At which biaxial strain in the (0001) plane does the mean nearest-neighbour distance of Mg2Cd2TeSe3 (P3m1) hit 2.619 Å, within 0.001 Å? We find out by running SevenNet-0+D3(BJ) calculations in SevenNet. The settings available for runs are 0, +1.2, +2.4 and +3.6 %, and only those.

Our first run is at +2.4 %. It comes out at 2.625 Å.

So far the result is too high. We know that stretching a crystal usually moves its atoms apart, so that points to +1.2 % as the next setting. It gives 2.619 Å.

Close enough to the target of 2.619 Å, so we are done after two runs.